Here the thickness of a hydrogen-capped film with (001) faces is varied until the calculated electron affinity of SiGe (C2/c) lies within 0.03 eV of 3.82 eV. All runs use PBEsol in VASP. Runs are possible only at the following settings: 5.6, 8.3, 11.1 and 13.9 Å.

At 5.6 Å, the starting point, the result is 3.21 eV.

With the starting setting at the edge of what is available and its result below the target, the search can only proceed in one direction. It moves to 11.1 Å, where the calculation returns 3.74 eV.

The value approached the target but did not reach it, so the next run is made further along, at 13.9 Å, giving 3.82 eV.

The result is within the tolerance, so the workflow accepts it and stops the search.

The following table gathers the runs from the preceding steps, kept in the order in which they were made.

| thickness (Å) | electron affinity (eV) |
|---|---|
| 5.6 | 3.21 |
| 11.1 | 3.74 |
| 13.9 | 3.82 |